Target: a band gap of 0.455 eV ± 0.010 eV for CdHgTeS (P3m1). Setting varied: strain along [0001] under uniaxial stress. Method: HSE06, run in VASP. Relaxation of the structures was done first, with PBEsol. The accessible settings are limited to -1.2, 0, +1.2 and +2.4 %.

First run: +1.2 %, giving 0.325 eV. The value is below the target, but one run cannot show the direction. At −1.2 % the result is 0.458 eV. That is within the tolerance. The search stops here, after two runs.